# Selection of a crystal from crystals of space group I-4 that contain selenium by its Debye temperature

Which of 12 crystals of space group I-4 that contain selenium has a Debye temperature of 202 K, within 2 K? The Debye temperature is calculated for one candidate at a time, with PBEsol in VASP.

Listed below, for each candidate, is the volume per atom as obtained in earlier calculations.

```
candidate    volume per atom (Å³)
NaAl2AgSe4                 25.117
CdCuAgSiSe4                23.433
BaLiAgGeSe4                25.355
Ga2CuAgSe4                 22.890
Sc2CdSe4                   28.632
ZnIn2Se4                   26.512
BPSe4                      22.323
Al2CuAuSe4                 22.547
ZnAlGaSe4                  23.570
Ga2HgSe4                   25.340
ZnGa2Se4                   23.521
LiGeBSe4                   22.123
```

The choice was guided by earlier results for crystals of space group I-4 that contain selenium, in which the Debye temperature is mostly lower where the volume per atom is larger.

The search begins with Ga2CuAgSe4, which gives 242 K.

With the result too high, Ga2HgSe4 is taken next, as its volume per atom of 25.340 Å³ is larger. It gives 205 K.

A straight line through the last two results puts the target at a volume per atom of about 25.539 Å³. Of the remaining candidates, BaLiAgGeSe4 comes closest with 25.355 Å³, and it gives 201 K.

The target of 202 K is matched within the tolerance by this crystal, and the search was closed after three runs.